**Tuning the work function of TaTe2 (single layer) by biaxial strain in its plane**

Looking for the biaxial strain in its plane that gives TaTe2 (single layer) a work function of 5.29 eV (within 0.01 eV). Using LDA in VASP. The available settings are 0, +1.5, +3 and +4.5 %. Nothing in between can be run.

Run 1, at 0 %, gives 5.16 eV.

The first run used the setting at one end of the range. Its value was too low. Only settings on one side are left, so +3 % is next. It gives 5.29 eV.

Close enough to 5.29 eV. Search done after two runs.